**Search over the biaxial strain in the (001) plane for a target volume per atom in Fe2NiB (I-4)**

The target is a volume per atom of 9.505 Å³ ± 0.009 Å³ for Fe2NiB (I-4). The biaxial strain in the (001) plane is varied and each setting is evaluated with SevenNet-l3i5 in SevenNet 0.13.0. Calculations are available only at the following settings: 0, +0.5, +1 and +1.5 %.

The first run, at +1 %, gives 9.630 Å³. The current value is too high. Since stretching a crystal usually gives it more volume, the next run uses +0.5 % and gives 9.566 Å³. From a straight line through the last two runs, the target lies at about +0.02 %. The run at 0 %, the closest available setting, gives 9.503 Å³. As this is within tolerance of the target value, no further runs are needed.